Goal: find which of 9 crystals of space group Pm has a volume per atom of 12.45 Å³, within 0.20 Å³. We calculate the volume per atom one candidate at a time with PBEsol in the unnamed code.

The mean atomic mass is already known for every candidate:

```
candidate,mean atomic mass (u)
Al3InN4,31
Sr,88
Ti3MoB4,35
SrO,52
TiSi,38
Ga3InN4,48
Ga3AlN4,37
Hf8Si15,80
Al,27
```

Earlier results for crystals of space group Pm show that those with a higher mean atomic mass mostly have a larger volume per atom. This guides the choice of candidates. Starting candidate Hf8Si15. Result: 16.43 Å³. Above target, so a lower mean atomic mass is next: SrO (52 u) gives 16.45 Å³. This does not fit the rule of thumb: SrO lands further from the target. Other things besides the mean atomic mass matter, so we keep searching. Since the value is too high, we try Ga3InN4, which has a lower mean atomic mass (48 u). Result: 12.33 Å³. Ga3InN4 yields 12.33 Å³, close enough to 12.45 Å³. Done after three runs.